The density of Fe3Pt2Re3 (Amm2) was to be brought to 17.57 g/cm³, within 0.02 g/cm³, by choosing the strain along [001] under uniaxial stress. Each run used PBEsol in VASP. Runs were possible only at -4.5, -3, -1.5 and 0 %.

The first run, at -4.5 %, gave 17.89 g/cm³. The value so far was too high. Since stretching a crystal usually lowers its density, the next run used -1.5 %, which gave 17.69 g/cm³. The last two results, joined by a straight line, pointed to about +0.3 %. The nearest setting was 0 %, which gave 17.57 g/cm³. As this lay within the tolerance, the search stopped here, having used three runs.

The runs were carried out in the following order.

```json
[
  {"strain (%)": -4.5, "density (g/cm³)": 17.89},
  {"strain (%)": -1.5, "density (g/cm³)": 17.69},
  {"strain (%)": 0, "density (g/cm³)": 17.57}
]
```